## Screening crystals that contain tin for a target density

Among 9 crystals that contain tin, one with a density of 9.8 g/cm³ ± 0.1 g/cm³ is sought. Each candidate is calculated in turn, using PBE in VASP.

Candidates, with mean atomic mass as already known:

\begin{tabular}{lrr}
\hline
candidate & structure & mean atomic mass (u) \\
\hline
SiSnS4 & F-43m & 45.8 \\
Si2Ge4SnPb & I-4 & 84.1 \\
Ba2RuSnO6 & P4/mmm & 59.0 \\
NbSnBi & Cc & 140.2 \\
NbAlSn2O6 & P4/mmm & 45.3 \\
Mg2GeSn2O8 & C2/m & 37.4 \\
LaScTiSnO6 & F-43m & 44.6 \\
SrHf2SnO6 & Pmm2 & 65.9 \\
FeCu5Sn6 & R-3 & 90.5 \\
\hline
\end{tabular}

For crystals that contain tin, earlier results indicate that mean atomic masses and densities mostly rise together. Candidates are chosen accordingly.

Starting with Si2Ge4SnPb, the calculation gives 5.3 g/cm³.

Below target. NbSnBi, whose mean atomic mass is higher at 140.2 u, gives 9.8 g/cm³.

With a target of 9.8 g/cm³, this crystal meets the criterion, and no further crystals are needed.